The task is set for WMo (Cmmm). At which biaxial strain in the (010) plane does its mean nearest-neighbour distance come to 2.716 Å, within 0.003 Å? Calculations with CHGNet 0.3.0 in the chgnet package are used to answer this. Runs are possible only at 0, +1.5, +3 and +4.5 %.

A first run at 0 % gives 2.749 Å. Too high a value was returned by the first run. That run had been made at an extreme setting. For this reason the remaining candidates all lie on one side, and +1.5 % is taken next. The result is 2.736 Å.

From a linear estimate, the target is expected near +3.8 %. So +4.5 % is used, as the closest setting. The result is 2.697 Å. By a linear estimate, about +3.0 % is needed. This is rounded to +3 %. There, 2.715 Å is obtained. With this, the tolerance is met after four runs. No further runs are made.